At which strain along [0001] under uniaxial stress does the volume per atom of GaInAsP (R3m) come to 25.10 Å³, within 0.02 Å³? Calculations with PET-OMat-S, run in UPET 0.3.1, are used to find out. Results can only be obtained for -0.75, 0, +0.75 and +1.5 %.

The search begins at 0 %, which gives 25.20 Å³. At this stage the result is too high. It is known that stretching a crystal usually gives it more volume, so the search moved to -0.75 %, which gave 25.09 Å³. The target is met at -0.75 %, where the value is 25.09 Å³. The search took two runs. An interpolation between the runs puts the point of exactly 25.10 Å³ at roughly -0.682 %.